# Searching crystals that contain hafnium for one with the wanted volume per atom

My goal was to find, among 11 crystals that contain hafnium, one whose volume per atom comes to 15.1 Å³ within 0.4 Å³. I ran PBE calculations in the unnamed plane-wave code for one candidate at a time. For guidance I used the known mean atomic mass of each candidate, given in this table.

```
candidate   structure  mean atomic mass (u)
HfS4           P4/mmm                  61.3
Hf4N2O          P-3m1                 108.3
Hf2C           P6/mmm                 123.0
HfN           WC type                  96.2
HfC3       Cu3Au type                  53.6
CeHf3O8        P4/mmm                  67.0
Hf3Rh      Cu3Au type                 159.6
HfH5           P4/mmm                  30.6
HfIn4SiO6          P1                  63.5
Hf3C2            C2/m                 111.9
HfBr            Fd-3m                 129.2
```

From what we already know about crystals that contain hafnium, a larger volume per atom usually comes with a higher mean atomic mass. That guided the next pick.

The first candidate was Hf2C. Its volume per atom is 19.6 Å³. The result exceeded the target, and a candidate with a lower mean atomic mass was chosen, HfN at 96.2 u. This gave 12.1 Å³. The last two points, on a straight line, suggest a mean atomic mass of about 106.9 u. Among those left, Hf4N2O is nearest with 108.3 u. It came out at 13.5 Å³. That was too low. I tried Hf3C2 next, with a mean atomic mass of 111.9 u, which is higher, and found 15.0 Å³. That makes this the crystal I was after, matching 15.1 Å³ closely enough.